# Tuning the density of MoTeS (R3m) through the biaxial strain in the (0001) plane

The aim of this part of the work was to locate the biaxial strain in the (0001) plane for which the density of MoTeS (R3m) equals 7.120 g/cm³ within a tolerance of 0.030 g/cm³. The calculations were carried out with PBE+D3(BJ) in GPAW. Since runs are possible only at -3, -1.5, 0, +1.5 and +3 %, the answer is restricted to these values.

The first calculation, at 0 %, gives 6.982 g/cm³. It is known that stretching a crystal usually lowers its density. As the current result was too low, this pointed to -1.5 % as the next setting, and the run there gave 7.128 g/cm³. This is close enough to the target of 7.120 g/cm³ to fall within the tolerance, which ended the search.